Screening crystals that contain niobium for a given Young's modulus

My goal was to find, among 13 crystals that contain niobium, one whose Young's modulus comes to 97 GPa within 20 GPa. I ran PET-OMAD-S calculations in UPET 0.3.1 for one candidate at a time. For each candidate, the formation energy is known from calculations done before:

| candidate | structure | formation energy (eV/atom) |
|---|---|---|
| TiNb2Mo3N6 | P3m1 | -0.98 |
| NbW2CN2 | P-6m2 | -0.70 |
| Nb3V | Fm-3m | 0.05 |
| TiNbSi2 | Cmmm | -0.50 |
| HfTiNb2C2N2 | P3m1 | -1.17 |
| Nb2AsP | Cm | -0.92 |
| NbRe2WP4 | Pmm2 | -0.52 |
| TaNbSi2Ge2 | Cm | -0.41 |
| NbMoSi | P-62m | -0.60 |
| NbMo3 | P4/mmm | -0.07 |
| Ta2NbW3 | Cmmm | -0.04 |
| Nb3AsP2 | C2 | -0.98 |
| NbRhGe | half-Heusler | -0.60 |

The choice was guided by earlier results on crystals that contain niobium: those with a higher formation energy mostly have a lower Young's modulus.

1. The first crystal I calculated was TaNbSi2Ge2, which gave 245 GPa.
2. That was too high. I tried Nb3V next, with a formation energy of 0.05 eV/atom, which is higher, and found 51 GPa.
3. From a linear estimate based on the last two results, the target should be near a formation energy of -0.06 eV/atom. The closest remaining candidate is NbMo3, at -0.07 eV/atom, which gave 218 GPa.
4. Following a straight line through the last two results, the target lies at a formation energy of about 0.02 eV/atom. The nearest crystal left is Ta2NbW3 (-0.04 eV/atom), and its result was 180 GPa.

In short, the search is over and nothing matched. The rule behind the search, together with what I have seen so far, puts the wanted formation energy between -0.04 eV/atom and 0.05 eV/atom. Not one of the candidates left to try lies between those values. Across four runs, the closest I came was Nb3V, at 51 GPa.